This search goes through 10 crystals that contain aluminium, one at a time, until one shows an elastic constant C33 of 207.9 GPa within 20.0 GPa. Method: LDA in GPAW.

From earlier calculations, formation energy for each candidate is as follows.

| candidate | structure | formation energy (eV/atom) |
|---|---|---|
| Al4SbAs2P | P-42m | -0.3885 |
| Al2CuIr | P4/mmm | -0.5609 |
| Al3SbP2 | P3m1 | -0.3883 |
| ScAlN2 | R-3m | -1.8777 |
| Al2BiAs | P3m1 | -0.1343 |
| AlInO3 | R3c | -2.6045 |
| YScAlN3 | P3m1 | -1.8388 |
| AlAuO2 | R-3m | -2.1576 |
| Al2CuRh | P4/mmm | -0.6576 |
| GaAlP2 | P3m1 | -0.4914 |

The choice follows earlier results for crystals that contain aluminium: those with a higher formation energy mostly have a lower elastic constant C33.

The first candidate is Al3SbP2. Its elastic constant C33 comes out as 149.4 GPa. That is below the target, so the next candidate should have a lower formation energy: Al2CuRh, whose formation energy is -0.6576 eV/atom. It gives 218.0 GPa. The search ends here, with this crystal as the answer.